## Finding the biaxial strain in the (001) plane that gives Al4As3P (Amm2) a chosen band gap

At which biaxial strain in the (001) plane does the band gap of Al4As3P (Amm2) reach 1.57 eV, within 0.01 eV? We answer this with r2SCAN calculations in VASP. All structures enter these calculations after a prior relaxation with PBEsol. The calculations cover only the settings -2.4, -1.6, -0.8 and 0 %.

A first calculation at 0 % returns 1.65 eV. An extreme setting starts the search, and its result exceeds the target. This leaves candidates on one side only. Among them, -1.6 % comes next and gives 1.50 eV. The last two runs, joined by a straight line, point to roughly -0.85 %. We choose -0.8 %, the nearest available setting, and find 1.57 eV. The value falls within the tolerance, which concludes the search.

The runs discussed so far are summarised in the following table, in chronological order.

```
strain (%),band gap (eV)
0,1.65
-1.6,1.50
-0.8,1.57
```